Searching among crystals that contain nickel for a target transverse speed of sound

Which of 10 crystals that contain nickel has a transverse speed of sound of 2.502 km/s, within 0.020 km/s, is settled here by calculating the candidates one after another with PET-OMat-S in UPET 0.3.1.

Earlier calculations give the volume per atom of each candidate, as listed below.

```
candidate  structure  volume per atom (Å³)
Co2NiTe4      spinel                21.209
ZnNiPt2         C2/m                14.074
CoNiPt2        I-4m2                13.410
FeNi2Pt2        Imm2                13.158
SrTiZnNi2       Amm2                18.844
NiPt2Re       P4/mmm                14.349
Ni3SeO6           R3                10.054
NiAuSb2        P-3m1                20.905
CaCoNiGe2      I-4m2                16.551
Ni2AuIr         Pmmm                13.539
```

Within crystals that contain nickel, earlier results show that the transverse speed of sound is mostly lower where the volume per atom is larger. This tendency guides the selection.

First, Ni3SeO6 is calculated, giving a transverse speed of sound of 3.757 km/s. The result is too high, so the next candidate should have a larger volume per atom: SrTiZnNi2, at 18.844 Å³, which gives 1.900 km/s. Drawing a straight line through the last two results places the target near a volume per atom of 15.994 Å³. The closest remaining candidate is CaCoNiGe2, with 16.551 Å³, which yields 2.502 km/s. The tolerance is satisfied, which identifies this crystal as the one the search was looking for.